At which share of Zn replaced by Mg does the band gap of Zn3Cd3Se2S4 (P3m1) reach 1.55 eV? We allow a tolerance of 0.04 eV and find the answer with PBE calculations in ABINIT. We cannot choose any setting we like here. The only ones we can run are 0, 33.3, 66.7 and 100 %.

Our first calculation is at 66.7 %, and the result is 1.47 eV. This is too low. From one run alone we cannot tell which way to move, so a second run is made at 33.3 %. It gives 1.26 eV. Moving that way took us further from the target. We therefore go to the other side, to 100 %. The result is 1.66 eV. Here no available setting gives the target. The neighbouring settings 66.7 % and 100 % give results on either side of 1.55 eV, yet both fall outside the tolerance. The nearest result comes from 66.7 %, which gives 1.47 eV. If we draw a straight line between the two results, it meets the target at about 81 %.